From a set of 9 crystals of three elements, a crystal with a band gap of 4.78 eV, within 0.09 eV, is to be found. For this, r2SCAN calculations in VASP 6.6.1 are carried out on one candidate after another. Prior to these calculations, the structures had been relaxed with PBE.

Values of mean atomic mass, already available for each candidate, are as follows.

```
candidate  structure  mean atomic mass (u)
Nb3VN4         P-6m2                  48.2
ZrTiSe4        P-4m2                  75.8
GeSiC2           R3m                  31.2
HfSnS4          Imma                  70.9
AlInO3          Imma                  38.0
GeSnPb14        Amm2                 193.3
Cu6SnSb         Pmm2                  77.7
Si4SnC5           Cm                  29.1
Al3BN4            Pm                  18.5
```

For crystals of three elements, the band gap is mostly smaller where the mean atomic mass is higher, according to earlier results. This relation informs the selection.

1. The first candidate is Cu6SnSb, with a calculated band gap of 0.00 eV.
2. Since the value falls short of the target, the next candidate should have a lower mean atomic mass. The calculation for Al3BN4, whose mean atomic mass is 18.5 u, gives 4.74 eV.

The crystal thus meets the target of 4.78 eV, and the search concludes.